**Search over strain along [100] under uniaxial stress for the mean nearest-neighbour distance of Sr2TiRuO6 (I4/m)**

The aim was a mean nearest-neighbour distance of 2.1019 Å for Sr2TiRuO6 (I4/m), with a tolerance of 0.0009 Å, reached by varying the strain along [100] under uniaxial stress. All runs were done in MACE at the MACE-MPA-0 level. Runs were available for -4.5, -3, -1.5 and 0 %, and only for these.

The run at 0 % came first and yielded 2.1143 Å.

It is known that stretching a crystal usually moves its atoms apart. With the value too high, -1.5 % was chosen next and gave 2.1077 Å.

From the last two runs, a linear estimate placed the target near -2.8 %. Since -3 % was the closest available setting, it was used, giving 2.1016 Å.

The search ended here, since the result was within the tolerance.